### Finding the biaxial strain in the (010) plane that gives NiPdSi2 (Pmn2_1) the right volume per atom

To settle which biaxial strain in the (010) plane yields a volume per atom of 12.93 Å³ for NiPdSi2 (Pmn2_1), within 0.02 Å³, a series of PBEsol calculations was run in VASP 6.6.1. Runs are available at -3.6, -2.4, -1.2 and 0 % and at no other settings.

Starting at 0 %, the calculation returns 13.26 Å³.

So far the result is too high. Physics offers a guide here: stretching a crystal usually gives it more volume. Following that hint, the next run uses -2.4 % and yields 12.97 Å³.

The last step went the right way but not far enough, so the next run goes further, to -3.6 %. It gives 12.86 Å³.

In the end no setting hits the mark. The neighbouring settings -3.6 % and -2.4 % give results that bracket the target of 12.93 Å³, yet neither falls within the tolerance. The closer of the two is -2.4 %, at 12.97 Å³, and a straight line between the two results would reach the target at roughly -2.8 %.